Finding the strain along [11-20] under uniaxial stress that gives ZnS (R3m) a target band gap

We ask at which strain along [11-20] under uniaxial stress the band gap of ZnS (R3m) reaches 2.28 eV, within 0.01 eV. We answer this with PBEsol calculations in SIESTA. Calculations are available only at 0, +1.2, +2.4 and +3.6 %.

We begin with +1.2 %, which gives 2.33 eV. The result lies above the target. A second run at +2.4 % is needed to find the direction. It yields 2.28 eV. This agrees with the target within the tolerance, and the search ends.